To establish the biaxial strain in the (111) plane that gives Si3N4 (I-43d) a volume per atom of 9.65 Å³, within 0.02 Å³, a series of SevenNet-l3i5+D3(BJ) calculations is run in SevenNet. Calculations are available only at -1, -0.5, 0, +0.5 and +1 %.

At 0 %, the starting point, the calculation gives 9.57 Å³. The value obtained so far is too low. Since stretching a crystal usually gives it more volume, the next setting is +1 %, which gives 9.73 Å³. On a linear estimate from the last two points, the target would be met at about +0.50 %. A run at +0.5 %, the nearest setting available, gives 9.65 Å³. This satisfies the tolerance. The search therefore ends, having required three runs in total.